Which of the crystals of two elements has the wanted minimum direct gap?

Our goal is a minimum direct gap of 1.668 eV, within 0.300 eV, among 11 crystals of two elements. We compute the minimum direct gap of one candidate after another with mBEEF in VASP. The calculations start from crystal structures that HSE06+D3 has already relaxed.

For each candidate, the table gives the known mean atomic mass.

| candidate | mean atomic mass (u) |
|---|---|
| SnO (Cmce) | 67.4 |
| CO2 (Pnma) | 14.7 |
| CF4 (C2/c) | 17.6 |
| Te2C (Pnma) | 89.1 |
| CS2 (P4_2/mnm) | 25.4 |
| CO2 (rutile) | 14.7 |
| GeCl3 (R-3) | 44.7 |
| InSe (P6_3/mmc) | 96.9 |
| ZrS2 (CdI2 type) | 51.8 |
| HfSe2 (CdI2 type) | 112.1 |
| InSe (P-6m2) | 96.9 |

Earlier results on crystals of two elements point to a trend: where the mean atomic mass is higher, the minimum direct gap is mostly smaller. This trend guides the choice. For ZrS2, our first candidate, the minimum direct gap is 2.089 eV. The value is too high. Next comes SnO, whose mean atomic mass of 67.4 u is higher, and it gives 2.088 eV. That is too high, so we turn to a crystal with a higher mean atomic mass: InSe (P6_3/mmc), with 96.9 u. It gives 1.015 eV. We fit a straight line to the last two results and read off a mean atomic mass of about 78.9 u. Next is Te2C, whose mean atomic mass of 89.1 u is closest. It gives 1.460 eV. This is the crystal we are looking for, so the search stops here.